We want to find the share of Te replaced by Se at which ZnBe2CdTe4 (Cm) has a lattice parameter b of 3.838 Å, to within 0.020 Å, using revPBE+D3 in SIESTA 5.4.2. Only the settings 0, 25, 50, 75 and 100 % are available for runs, so the search is limited to these.

At 25 %, the first calculation yields 4.102 Å. This is too high, and a single run does not tell us which way to go, so a second run is made at 0 %. It gives 4.169 Å. The last step went the wrong way, so the next run is on the other side, at 50 %. It gives 3.998 Å. A linear estimate based on the last two runs suggests about 97 %, so the next run is at 100 %, which comes out at 3.829 Å. That meets the target: at 100 % the value is 3.829 Å, after four runs in total.

Taken together, the calculations above make up the following sequence of runs.

| share replaced (%) | b (Å) |
|---|---|
| 25 | 4.102 |
| 0 | 4.169 |
| 50 | 3.998 |
| 100 | 3.829 |